# Tuning the mean nearest-neighbour distance of HfMo3N4 (P2/m) by shear strain between [001] and [010]

Task: find the shear strain between [001] and [010] at which the mean nearest-neighbour distance of HfMo3N4 (P2/m) reaches 2.17 Å, within 0.01 Å. Calculations with PBE in CP2K 2026.2 answer this. The available settings are 0, +2.25, +4.5 and +6.75 %, and nothing in between can be run.

A first calculation at 0 % returns 2.20 Å.

Already at an end of the range, the first run gave a value that is too high. That leaves settings on one side only. Next is +4.5 %, which gives 2.17 Å. Here the search ends, since the result is within the tolerance.